Target: a minimum direct gap of 3.145 eV for ScAlN2 (P3m1), within 0.006 eV, to be reached by adjusting the pressure. Runs use LDA in Quantum ESPRESSO 7.5. Relaxation was done separately, with PBE, ahead of these calculations. We can run at 0, 3, 6 and 9 GPa, nothing in between.

At 0 GPa the result is 3.068 eV. Since the first run was at the end of the range and already came out too low, the search can move in one direction only. 6 GPa gives 3.143 eV. That meets the target of 3.145 eV: 6 GPa gives 3.143 eV.